# Tuning the density of SrZrO3 (Pnma) by strain along [010] under uniaxial stress

The aim is to find the strain along [010] under uniaxial stress at which SrZrO3 (Pnma) has a density of 5.38 g/cm³, within 0.01 g/cm³. Method: PET-OMat-S+D3(BJ) in UPET 0.3.1. Calculations can be done at -1.5, -0.75, 0, +0.75 and +1.5 % and at no other setting.

Starting at 0 % gives 5.42 g/cm³. The current value is too high. It is known that stretching a crystal usually lowers its density. This points to +0.75 %, and the run there gives 5.40 g/cm³.

By a straight line through the last two points, the target lies at about +1.50 %. +1.5 % is the nearest setting and gives 5.38 g/cm³. That result is close enough to 5.38 g/cm³. The search stops after three runs.